Task: find which of 8 crystals that contain oxygen has an effective hole mass of 2.115 mₑ, within 0.050 mₑ. The effective hole mass is calculated for one candidate at a time with AK13 in VASP 6.6.1. Structure relaxation was done separately, with r2SCAN.

The minimum direct gap of every candidate is known from earlier calculations and is listed below.

| candidate | minimum direct gap (eV) |
|---|---|
| ScSbO4 (Cmmm) | 2.591 |
| Ca2ZnO3 (P-3m1) | 4.540 |
| Al2AgAuO4 (P-6m2) | 2.564 |
| ScAsO4 (Cmmm) | 1.865 |
| ScPO4 (Cmmm) | 2.200 |
| Ca2MgO3 (P-3m1) | 5.835 |
| CdPbO3 (R-3) | 0.694 |
| Ca3HfSnO7 (I4mm) | 4.611 |

Earlier results for crystals that contain oxygen indicate that those with a larger minimum direct gap mostly have a smaller effective hole mass, and the search uses this.

Run 1: Ca2ZnO3, giving 1.050 mₑ. To raise the result, ScAsO4 is tried, with a smaller minimum direct gap of 1.865 eV. It gives 2.274 mₑ. A straight line through the last two results puts the target at a minimum direct gap of about 2.212 eV. Of the remaining candidates, ScPO4 comes nearest (2.200 eV) and gives 2.368 mₑ. For ScPO4, the result moved the wrong way despite its minimum direct gap, so the rule of thumb is not exact. The search goes on. Next, with a larger minimum direct gap: ScSbO4 (2.591 eV), giving 2.115 mₑ. ScSbO4 meets the target with 2.115 mₑ.